# Which pressure gives Sr2MgWO6 (I4/m) the wanted electronic permittivity

Problem: at which pressure does the electronic permittivity of Sr2MgWO6 (I4/m) reach 4.461, within 0.006? I answer this with PBE calculations in Quantum ESPRESSO. The settings available to me are 0, 5, 10 and 20 GPa, and nothing in between.

Starting at 0 GPa, I get 4.350. I began with the setting at the end of the range. The value there is too low, so the remaining candidates all lie on one side, and I continue with 5 GPa, which gives 4.380. A straight line through the last two runs reaches the target at about 18.5 GPa. The nearest available setting is 20 GPa, which gives 4.461. That is close enough to the target of 4.461, and I stop.